This search aims to identify, among 9 crystals of two elements, one whose electronic permittivity equals 5.928 within 0.060. The electronic permittivity of each candidate is computed individually with PBE+D3(BJ)-ATM in the unnamed plane-wave code. Values of the band gap from earlier calculations are available for all candidates and are collected below.

```
candidate    structure  band gap (eV)
La2O3            P-3m1          3.850
SiO2            P3_121          5.820
AlN           wurtzite          4.190
Y2O3             P-3m1          4.205
GaN           wurtzite          1.829
TiO2          P4_2/mnm          1.866
GeO2            rutile          1.384
BN            wurtzite          5.202
GaN        zinc blende          1.653
```

Earlier results show a trend for crystals of two elements: those with a larger band gap mostly have a lower electronic permittivity. Candidates are chosen with this in mind. The first candidate is SiO2, with a calculated electronic permittivity of 2.504. The result lies below the target. Moving to a smaller band gap, the next candidate is GaN (wurtzite) (1.829 eV), which gives 5.909. This satisfies the tolerance, so the crystal is the one sought. The search required two runs in total.